### Target electron affinity among films that contain gallium

Which of 12 films that contain gallium has an electron affinity of 4.82 eV, within 0.05 eV? The electron affinity is calculated with PBEsol+D3 in GPAW 26.7.0, one candidate at a time. The calculations used structures previously relaxed with r2SCAN. Previously calculated values of band gap are as follows.

```
candidate,crystal structure,film,band gap (eV)
GaInS3(11-20),R3c,9.5 Å,1.0
GaAgO2(11-20),R-3m,9.0 Å,0.7
GaAgSe2(110),I-42d,6.3 Å,1.6
GaAlN2(010),Cm,7.9 Å,2.2
AlGa4Sb5(100),Imm2,8.7 Å,0.7
AlGa4As4P(100),Imm2,6.0 Å,0.3
Al2GaN3(11-20),P-3m1,5.8 Å,0.3
Ga2O3(0001),R-3c,9.0 Å,2.9
Al2GaAs3(11-20),P3m1,8.0 Å,1.1
Ga2InSbAs2(100),Imm2,8.4 Å,0.9
Ga5As3P2(100),Imm2,5.9 Å,0.3
GaInP2(11-20),P3m1,6.0 Å,1.1
```

Among films that contain gallium, those with a larger band gap have mostly had a smaller electron affinity in earlier results, and the search uses this as a guide. The first candidate is AlGa4Sb5(100), with a calculated electron affinity of 3.99 eV. Too low. Moving to a smaller band gap, the next candidate is AlGa4As4P(100) (0.3 eV), with a result of 4.83 eV. This matches the target within the tolerance, so this crystal is the one sought.